The mean nearest-neighbour distance of Li2AgCl3 (Immm) is to be brought to 2.5371 Å (tolerance 0.0007 Å) by varying the biaxial strain in the (100) plane. Each run uses MACE-MPA-0+D3(BJ) in MACE 0.3.16. Runs can be set up at 0, +0.8, +1.6 and +2.4 %. Intermediate settings are not possible.

At 0 % the first run gives 2.5316 Å. With the value too low, +1.6 % is taken next, since stretching a crystal usually moves its atoms apart. Obtained: 2.5415 Å.

Straight-line estimate: +0.89 %. Next run at the nearest available setting, +0.8 %. Result 2.5369 Å. The target was 2.5371 Å, and this result is within tolerance. Done.